Problem: at which biaxial strain in the (001) plane does the strain normal to the plane of MgO (rock salt) reach -1.3 %, within 0.2 %? Calculations with PBEsol in VASP answer this. Admissible settings: -2.4, -1.2, +1.2 and +2.4 %. No intermediate values can be computed.

First run: -1.2 %, result 0.8 %. With the value too high, the next setting is chosen on the side indicated by physics: a crystal that is stretched in a plane usually gets thinner across it. This gives +1.2 %, with the result -0.7 %. Fitting a straight line to the last two runs gives roughly +2.2 %. The closest setting is +2.4 %, where the value is -1.4 %. The deviation from the target -1.3 % is within the tolerance. The search ends here.